**Biaxial strain in the (0001) plane required for a target band gap in SiC (wurtzite)**

SiC (wurtzite): the biaxial strain in the (0001) plane is sought at which the band gap equals 2.103 eV within 0.020 eV. Runs use PBEsol in VASP. Runs are available only at -1.5, -0.75, 0, +0.75 and +1.5 %.

Starting at −0.75 %, the calculation gives 2.018 eV. Below target, direction not yet known. A second run at 0 % yields 2.116 eV. The target was 2.103 eV. This result is within tolerance, and the search stops here.